### In search of the right biaxial strain in the (0001) plane: the volume per atom of BeO (wurtzite)

Calculations with PBEsol, performed in VASP, are used to locate the biaxial strain in the (0001) plane at which BeO (wurtzite) has a volume per atom of 6.89 Å³, within 0.01 Å³. Within this study, a crystal can be computed at -1, -0.5, 0, +0.5 and +1 % only.

Starting at −0.5 % gives a value of 6.83 Å³. It is well established that stretching a crystal usually gives it more volume. As the current result was too low, the setting +0.5 % was the sensible next choice, and it returned 6.95 Å³. A straight line through the previous two results meets the target at approximately 0.00 %. Running at the nearest available setting, 0 %, gives 6.89 Å³. That is close enough to the target of 6.89 Å³, so the search stops after three runs.